For MgZnCdO3 (P3m1), the aim is to find the biaxial strain in the (11-20) plane at which the in-plane stress comes to -2.6 GPa within 0.5 GPa. Calculations with SevenNet-0, carried out in SevenNet, settle the matter. Only the settings -2, -1, +1 and +2 % are open to calculation, which means that the value in question has to be located within this fixed set.

At +2 %, the starting point, the result is 4.6 GPa. It is known that more stretching needs more tensile stress. With the current value too high, this fixes the side on which the search must continue, and the run with +1 % returned 2.4 GPa.

The last two runs, joined by a straight line, suggest that the target is reached at about -1.3 %. We therefore take -1 %, the nearest setting, and obtain -2.4 GPa. The value is within the tolerance, so the search stops at this point.